## Determination of the biaxial strain in the (010) plane that sets the mean nearest-neighbour distance of Ta3Al5 (Pmmm)

The aim is to find the biaxial strain in the (010) plane at which Ta3Al5 (Pmmm) has a mean nearest-neighbour distance of 2.791 Å, within 0.003 Å. The mean nearest-neighbour distance is calculated with PBE in Quantum ESPRESSO 7.5. Only the settings -1.2, 0, +1.2 and +2.4 % are accessible to the calculations.

At 0 %, the first calculation yields 2.772 Å. The current value is too low. Since stretching a crystal usually moves its atoms apart, the next run moves to +2.4 %, which gives 2.806 Å. Fitting a straight line to the last two results puts the target near +1.3 %. The run is made at +1.2 %, the nearest available setting, and gives 2.793 Å. With this result inside the tolerance of the target, the search is complete.